# Adjustment of biaxial strain in the (010) plane toward a set strain normal to the plane for Zn4TeSe2S (Pm)

The strain normal to the plane of Zn4TeSe2S (Pm) was to be brought to 0.54 %, within 0.10 %, by choosing the biaxial strain in the (010) plane. Each run used PBEsol in VASP 6.6.1. Runs were possible only at -1.5, -0.75, +0.75 and +1.5 %.

A first calculation at +1.5 % returned −1.05 %. It is known that a crystal that is stretched in a plane usually gets thinner across it. Because the current value was too low, −0.75 % was chosen next. It gave 0.58 %. This was close enough to 0.54 % to end the search. In total it took two runs. Between the runs, 0.54 % itself corresponded to about −0.695 %, by interpolation.